**Search for a prescribed ionisation energy among films that contain aluminium**

The target is an ionisation energy of 5.911 eV within 0.050 eV. Candidates are 8 films that contain aluminium, calculated successively with LDA in VASP 6.6.1. From earlier calculations, the candidates have the following mean nearest-neighbour distances:

| candidate | crystal structure | film | mean nearest-neighbour distance (Å) |
|---|---|---|---|
| InAlSb2(11-20) | R3m | 4.4 Å | 2.653 |
| GaAlP2(11-20) | P3m1 | 7.6 Å | 2.305 |
| Al2In3AsP4(11-20) | R3m | 6.1 Å | 2.413 |
| Al3As2P(100) | I-4m2 | 7.9 Å | 2.377 |
| AlIn2SbAs2(010) | Imm2 | 4.3 Å | 2.539 |
| ScAlO3(11-20) | R-3 | 10.0 Å | 1.888 |
| Al3GaSbAs3(010) | Cm | 8.1 Å | 2.448 |
| YAlO3(11-20) | P3m1 | 5.0 Å | 1.831 |

Earlier results show that films that contain aluminium with a larger mean nearest-neighbour distance mostly have a lower ionisation energy. The selection follows this trend.

For Al3As2P(100), the first candidate, the ionisation energy is 5.631 eV. Since the value lies below the target, we turn to GaAlP2(11-20), whose mean nearest-neighbour distance is smaller at 2.305 Å. It gives 5.847 eV. The result falls short of the target. Next is ScAlO3(11-20), with a smaller mean nearest-neighbour distance of 1.888 Å, which yields 6.655 eV. No untried candidate has a mean nearest-neighbour distance between 1.888 Å and 2.305 Å, the interval implied by the results so far and by the rule guiding the search. The search therefore ends without a match. The closest result is 5.847 eV, for GaAlP2(11-20).